We have been determining, by calculation with rSCAN in VASP 6.6.1, which share of In replaced by Al gives In (I4/mmm) a volume per atom of 22.81 Å³ to within 0.50 Å³. Only the settings 0, 25, 50, 75 and 100 % were available for runs, and no values between them have been computed.

Our starting point was 50 %, where the calculation gave 21.48 Å³. That was lower than wanted, but one run could not show which way to go, so we probed at 0 % as well and found 26.32 Å³.

The last two runs, joined by a straight line, point to about 36 %. At 25 %, the nearest setting we could use, the calculation gave 24.05 Å³. The search ended without a setting that meets the tolerance. The target of 22.81 Å³ lies between the results for the neighbouring settings 25 % and 50 %, but neither comes close enough, and the nearer of the two is 25 % with 24.05 Å³. A straight line between the two results reaches the target at about 37 %.